For CdTe (zinc blende), the question is which shear strain ε_xy yields an energy above the undeformed crystal of 1.2 meV/atom within 0.2 meV/atom. Calculations with PBEsol, carried out in the unnamed plane-wave code, provide the answer. It should be kept in mind that the calculations were restricted to +0.57, +0.86, +1.14, +1.43, +1.71 and +2 %.

The first run, at +0.86 %, gives 0.6 meV/atom.

The current value is too low, and the physics offers a clear guide here: the energy rises as the crystal is deformed further. Following this, the search turns to +1.14 %, where the value is 1.1 meV/atom.

With the result now inside the tolerance, the search ends. It required two runs in all.